For Al2Au (Fm-3m), the question was which shear strain ε_xy would bring the energy above the undeformed crystal to 0.3 meV/atom, within 0.1 meV/atom. Runs with PBEsol in the unnamed plane-wave code were made to settle it. The available settings were +0.29, +0.57, +0.86, +1.14, +1.43, +1.71 and +2 %, and no calculations were made between or beyond them.

The first run, at +0.86 %, gave 0.9 meV/atom.

Given a value that was too high, and given that the energy rises as the crystal is deformed further, the search moved to +0.57 %. The calculation returned 0.4 meV/atom. This fell within the tolerance, so the search was complete after two runs.